Which of 11 sheets that contain molybdenum has a density of states near the Fermi level of 0.241 states/eV per atom, to within 0.010 states/eV per atom? Each candidate is calculated in turn with PBE in CP2K 2026.2. Each candidate's mean nearest-neighbour distance is already known from earlier work and is given in the table below.

```
candidate	mean nearest-neighbour distance (Å)
MoSO6	1.7262
TiMoS4	2.4163
TaMoS4	2.4384
TaMo2SeS5	2.4402
MoSnS4	2.4628
ZrMoS4	2.4710
TiMo2Se3S3	2.4607
HfMoS4	2.4670
ReMoSeS3	2.4160
NbMoTe2Se2	2.6558
NbMoTe4	2.7788
```

In earlier results for sheets that contain molybdenum, those with a larger mean nearest-neighbour distance have mostly had a higher density of states near the Fermi level. This trend, which holds for sheets that contain molybdenum, is used to guide the choice.

The search starts with NbMoTe4, which gives 0.737 states/eV per atom.

As the result is too high, the search moves to a smaller mean nearest-neighbour distance, choosing ReMoSeS3 (2.4160 Å). This gives 0.548 states/eV per atom.

The last two results, joined by a straight line, reach the target at a mean nearest-neighbour distance of approximately 1.8267 Å. The next candidate is therefore MoSO6 (1.7262 Å), giving 0.243 states/eV per atom.

With this result the crystal sought has been found, and the search ends.